This search went through 10 crystals that contain nitrogen to find one with a minimum direct gap of 2.1 eV, within 0.1 eV, with the minimum direct gap obtained for each candidate in turn from LDA calculations in FLEUR. All structures used here had first been relaxed with rVV10.

For all candidates, the mean atomic mass was available in advance, as listed in the following table.

\begin{tabular}{lr}
\hline
candidate & mean atomic mass (u) \\
\hline
AlN (Fmm2) & 20 \\
AlN (wurtzite) & 20 \\
BN (P6\_3/mmc) & 12 \\
AlBN2 (P-6m2) & 16 \\
BN (P-6m2) & 12 \\
BN (rock salt) & 12 \\
BN (R3m) & 12 \\
GaN (Fmm2) & 42 \\
AlN (zinc blende) & 20 \\
BN (Fmm2) & 12 \\
\hline
\end{tabular}

Previous results for crystals that contain nitrogen pointed to a smaller minimum direct gap in those with a higher mean atomic mass, and this served as the guide for the search.

First, BN (P6_3/mmc) was calculated, giving a minimum direct gap of 3.5 eV. With the result too high, we chose AlN (Fmm2), whose mean atomic mass of 20 u was higher. Its calculation gave 2.0 eV. With this result close enough to 2.1 eV, the search among the crystals was complete.